Candidates are calculated one after another until one has a lattice parameter a of 4.2643 Å, within 0.0500 Å. The pool holds 12 crystals of the Cu3Au type. The method is SevenNet-0 in SevenNet.

The following table lists each candidate with its mean atomic mass.

| candidate | mean atomic mass (u) |
|---|---|
| MnNi3 | 58 |
| NbAg3 | 104 |
| ZrRh3 | 100 |
| GaNi3 | 61 |
| La3In | 133 |
| MnCo3 | 58 |
| Co3Mo | 68 |
| InAg3 | 110 |
| YPb3 | 178 |
| LuPt3 | 190 |
| Tb3Al | 126 |
| LuPd3 | 124 |

For crystals of the Cu3Au type, the mean atomic mass and the lattice parameter a tend to rise together. A higher mean atomic mass usually means a larger lattice parameter a. The search uses this pattern. Candidate one is Tb3Al. The calculated value is 4.7740 Å. The target is lower. Hence ZrRh3 is tried, whose mean atomic mass is lower at 100 u. Its value is 3.9776 Å. The linear estimate from the last two results is a mean atomic mass of roughly 109 u. InAg3, with 110 u, is the closest of those left, and its result is 4.2382 Å. With this result the search is complete after three runs. This crystal is the answer.